For LaPd5 (P6/mmm), the biaxial strain in the (0001) plane is sought that gives a strain normal to the plane of 2.6 %, with a tolerance of 0.2 %. All runs use PET-MAD-S 1.6 in UPET 0.3.1. Calculations can be carried out at the following settings only: -3, -1.5, +1.5 and +3 %.

First setting: -1.5 %. Result: 1.2 %.

At this stage the result is too low, and a crystal that is stretched in a plane usually gets thinner across it. Setting -3 % is therefore run next. It gives 2.5 %.

The result agrees with the target of 2.6 % to within the tolerance, so the search is complete after two runs.